### Searching crystals that contain germanium for a target bulk modulus

The search asks which of 13 crystals that contain germanium has a bulk modulus of 42.9 GPa, within 6.0 GPa. The bulk modulus is calculated with MACE-MPA-0 in MACE 0.3.16, one candidate at a time. The table below shows the volume per atom of every candidate, as known from earlier calculations.

<table>
<tr><th>candidate</th><th>structure</th><th>volume per atom (Å³)</th></tr>
<tr><td>Ge4SnSe5</td><td>R-3m</td><td>23.58</td></tr>
<tr><td>Ni4Ru4Si5Ge3</td><td>Pm</td><td>13.58</td></tr>
<tr><td>Si4Ge5Pb</td><td>R3m</td><td>23.53</td></tr>
<tr><td>Ti3GeO8</td><td>C2/m</td><td>10.44</td></tr>
<tr><td>MgGeSbAs</td><td>Ama2</td><td>28.98</td></tr>
<tr><td>Co8Si7Ge</td><td>Cm</td><td>11.83</td></tr>
<tr><td>Pd3Pt3Si2Ge</td><td>P-6</td><td>15.05</td></tr>
<tr><td>Hf4TiSiGeSnO16</td><td>Pmmm</td><td>11.44</td></tr>
<tr><td>GeC2O6</td><td>C2</td><td>9.61</td></tr>
<tr><td>Li4GeO4</td><td>P-1</td><td>10.32</td></tr>
<tr><td>ZnCu2GeTe4</td><td>Aem2</td><td>28.39</td></tr>
<tr><td>BaIrGe</td><td>P4/nmm</td><td>29.71</td></tr>
<tr><td>Y2SiGeO7</td><td>Pm</td><td>13.83</td></tr>
</table>

Since earlier results for crystals that contain germanium show that those with a larger volume per atom mostly have a lower bulk modulus, the volume per atom served as a guide in choosing the next candidate.

1. The first candidate is Hf4TiSiGeSnO16, which gives 199.6 GPa.
2. That result is too high, so the next candidate is a crystal with a larger volume per atom: BaIrGe, whose volume per atom is 29.71 Å³. It gives 26.6 GPa.
3. From a straight line through the previous two points, the target should correspond to a volume per atom of about 27.99 Å³. The candidate nearest to this is ZnCu2GeTe4, with 28.39 Å³, which gives 44.2 GPa.

That result matches the target of 42.9 GPa, so this crystal is the one that was sought.